### Tuning the strain normal to the plane of SnO2 (rutile) by biaxial strain in the (110) plane

Calculations with rigid-ion Morse in LAMMPS are used to find at which biaxial strain in the (110) plane the strain normal to the plane of SnO2 (rutile) equals -1.0 %, within 0.1 %. Calculations are available only at -2.4, -1.2, +1.2 and +2.4 %.

The calculation at -1.2 %, the first in the series, gives 0.5 %. The value found up to this point is too high. A crystal that is stretched in a plane usually gets thinner across it, so the search moves to +1.2 %, where the result is -0.5 %. A straight line through the last two runs reaches the target at about +2.4 %. The nearest available setting is +2.4 %, which gives -1.0 %. The result is within the tolerance, and with that the search is complete after three runs.